The aim is to find the biaxial strain in the (0001) plane at which ScInN2 (P3m1) reaches an in-plane stress of 2.65 GPa, to within 0.30 GPa. We use PBE calculations, run in SIESTA 5.4.2. The workflow supports runs at -1.5, -0.75, +0.75 and +1.5 % and at no other settings.

The first run, at −0.75 %, gives −1.61 GPa.

With the value too low at this point, the physics helps: more stretching needs more tensile stress. Following that, the next setting is +0.75 %, which gave 1.51 GPa.

Drawing a straight line through the last two results puts the target at about +1.30 %. We run at +1.5 %, the closest setting available, and get 2.85 GPa.

We have our answer: +1.5 %, with a result of 2.85 GPa. That took three runs.